Using PBEsol in VASP, we went through 14 crystals with the half-Heusler structure one candidate at a time, looking for one with a maximum zone-centre phonon frequency without LO shift of 291.81 cm⁻¹, within 6.00 cm⁻¹. Each candidate's volume per atom is already available from earlier calculations, and we list these values here.

```
candidate,volume per atom (Å³)
VNiP,13.0
YGaPb,26.5
LiInSi,19.8
YRuBi,23.7
GdPtSb,23.6
NaAlGe,20.9
HfGaAu,19.7
YAuPb,25.5
ZrPdSi,18.3
ZrPtGe,19.2
ThPdSn,25.2
GaCuPt,15.5
LiAlSn,21.7
LiPtSi,15.2
```

Earlier work on crystals with the half-Heusler structure shows that their volume per atom and maximum zone-centre phonon frequency without LO shift mostly move in opposite directions: a larger volume per atom tends to mean a lower maximum zone-centre phonon frequency without LO shift. This informs our choice.

Calculating GdPtSb first, we find a maximum zone-centre phonon frequency without LO shift of 151.68 cm⁻¹. This is too low, so we turn to a crystal with a smaller volume per atom: GaCuPt, whose volume per atom is 15.5 Å³. It gives 237.06 cm⁻¹. The result falls short of the target, which points to a smaller volume per atom. We therefore take VNiP (13.0 Å³) and obtain 293.82 cm⁻¹. This is within the tolerance of the target value, so this crystal is the one we were looking for, found after three runs.